Target: an electron mean free path at 300 K of 16 nm (tolerance 1 nm) for ZrC (rock salt), to be reached by adjusting the biaxial strain in the (001) plane. Method r2SCAN, code unnamed. The available settings are -1.5, 0, +1.5 and +3 %, and runs at any other setting are not possible.

A first calculation at −1.5 % yields 23 nm. Too high at the extreme setting, so the next run moves inward. At +1.5 % the result is 19 nm. A straight line through the last two runs reaches the target at about +3.8 %. The nearest available setting is +3 %, which gives 16 nm. That meets the target of 16 nm. Search complete.